The search covers 11 point defects in crystals that contain silicon. The goal is a defect formation energy of -2.3 eV within 0.2 eV, calculated for each candidate in turn with r2SCAN in the unnamed plane-wave code. The table below lists the maximum shift of a host atom of each candidate, taken from earlier calculations.

| candidate | crystal structure | defect | max. shift of a host atom (Å) |
|---|---|---|---|
| BaPtSi3 | I4mm | Pt-on-Si antisite (5-fold site), cell of 25 atoms | 0.2 |
| Si3Ge3SnC | Pmm2 | Ge-on-Sn antisite, cell of 32 atoms | 0.1 |
| Zr3SiGe2N8 | Imm2 | N vacancy (next to 1 Ge and 3 Zr), cell of 27 atoms | 0.6 |
| SiGeO4 | I4_1md | Si-on-Ge antisite, cell of 48 atoms | 0.1 |
| TiSi2 | Cmcm | Ti vacancy, cell of 29 atoms | 0.2 |
| Si4Ge5Sn | R3m | Ge vacancy (site 2 of 5), cell of 29 atoms | 2.2 |
| Ti3PtSi4 | Pm | Pt vacancy, cell of 31 atoms | 0.6 |
| ThOsSi3 | I4mm | Th-on-Os antisite, cell of 25 atoms | 1.5 |
| VSiC2 | P3m1 | C vacancy (site 1 of 6), cell of 47 atoms | 0.2 |
| Si2Ge3C | P3m1 | Ge-on-C antisite, cell of 54 atoms | 0.3 |
| ZrSi3Ge2N8 | Cc | Ge interstitial, cell of 29 atoms | 0.3 |

Past results for point defects in crystals that contain silicon guide the search. In these crystals a larger maximum shift of a host atom mostly means a higher defect formation energy. You start with the Si-on-Ge antisite in SiGeO4, which gives -3.1 eV. Since the value falls short of the target, the Ge-on-C antisite in Si2Ge3C comes next, with a larger maximum shift of a host atom of 0.3 Å. It gives -2.2 eV. That matches the target of -2.3 eV, and the search ends after two runs.